Screening crystals that contain aluminium for a given maximum zone-centre phonon frequency without LO shift

The question here is which of 13 crystals that contain aluminium has a maximum zone-centre phonon frequency without LO shift of 318 cm⁻¹, within 20 cm⁻¹. The maximum zone-centre phonon frequency without LO shift was calculated with SevenNet-l3i5 in SevenNet 0.13.0, for one candidate at a time. The following table lists the mean nearest-neighbour distance of each candidate, taken from earlier calculations.

```
candidate            mean nearest-neighbour distance (Å)
Al3CuRh (P-3m1)                                    2.478
YAl3O6 (C2/m)                                      1.846
Ta2Al3Co (R-3m)                                    2.579
La3TiAl2O9 (P4/mmm)                                2.067
AlAgPtRu2 (I4mm)                                   2.656
Hf5Al2C3 (R-3m)                                    2.416
TiAlCuPt (P4mm)                                    2.650
SrZrAl2O6 (I-42m)                                  1.997
CrAlMo (I4mm)                                      2.605
AlGaFePd (P4mm)                                    2.519
Al3AgAs2Se2 (P-4m2)                                2.490
LaAl2BiO6 (R32)                                    2.026
AlInBiP (P3m1)                                     2.541
```

Among crystals that contain aluminium, a larger mean nearest-neighbour distance mostly goes with a lower maximum zone-centre phonon frequency without LO shift, according to earlier results. This guides which candidate to try next.

Starting with Al3AgAs2Se2, we obtain a maximum zone-centre phonon frequency without LO shift of 374 cm⁻¹. The value lies above the target. A crystal with a larger mean nearest-neighbour distance is therefore next: Ta2Al3Co, whose mean nearest-neighbour distance is 2.579 Å. It gives 592 cm⁻¹. Here the rule of thumb does not hold: Ta2Al3Co moves the result away from the target. Other factors besides the mean nearest-neighbour distance evidently matter, and the search continues. Since the result is too high, we moved to a larger mean nearest-neighbour distance and calculated AlAgPtRu2 (2.656 Å), obtaining 332 cm⁻¹. The search is complete: this is the crystal being looked for.